The aim was to find the pressure at which the lattice parameter a of Ni3Cu3Sn2 (R-3m) reached 4.200 Å, within 0.008 Å. Calculations with PBE in VASP 6.6.1 were used to answer this. Runs were possible only at the following settings: 0, 5, 10 and 20 GPa.

At 0 GPa, the first run gave 4.250 Å.

Because pressure usually shortens the lattice parameters, a result that was too high indicated which side to search next. The workflow ran 5 GPa and obtained 4.204 Å.

This met the tolerance, and no further runs were needed. In total, two runs were made.